We want to find, among 12 crystals that contain titanium, one whose density is 9.678 g/cm³ to within 0.300 g/cm³. Each candidate is calculated in turn with LAK in VASP. The following table gives the known mean atomic mass for every candidate.

```
candidate          mean atomic mass (u)
Ti3Sb (Pm-3n)                      66.3
Ti2Ta2NbC5 (Imm2)                  61.1
TiCu2AgMo (I4mm)                   75.8
Ti2Pb2O5 (P4/mmm)                  65.6
SrSc2TiO6 (R32)                    32.1
TiPtSi2 (Pmn2_1)                   74.8
TiTaCu2Ag (I4mm)                   92.8
TiSi2O6 (C2)                       22.2
TiNbW2C4 (Pmm2)                    69.6
TiInNi2 (Heusler)                  70.0
TiGeN2O (Cc)                       32.9
TiW2MoSi5 (Cm)                     72.4
```

Earlier results for crystals that contain titanium show that those with a higher mean atomic mass mostly have a higher density. This guides the choice of the next candidate. Starting with TiSi2O6, we obtain 2.599 g/cm³. That falls short, so a crystal with a higher mean atomic mass is next. For TiCu2AgMo, with a mean atomic mass of 75.8 u, we find 8.207 g/cm³. Following a straight line through the previous two results leads to a mean atomic mass of about 89.9 u, so the next candidate is TiTaCu2Ag, at 92.8 u. It gives 9.686 g/cm³. This is the crystal that was sought, so the search ends here.